Search over biaxial strain in the (0001) plane for SnSeS (P3m1). Goal: band gap = 0.71 eV within 0.02 eV. Runs: PBE+D3(BJ), GPAW 26.7.0. Runs are available only at 0, +1, +2 and +3 %.

Start at 0 %. Result: 0.76 eV.

Result of the first run is above the target. That run already sat at the limit of the range, so the search can only move one way. +1 % gives 0.68 eV. Between 0 % and +1 %, which are neighbours among the available settings, the result passes 0.71 eV, but neither run is within tolerance. Best available: +1 %, 0.68 eV. Estimated crossing by linear interpolation: about +0.6 %.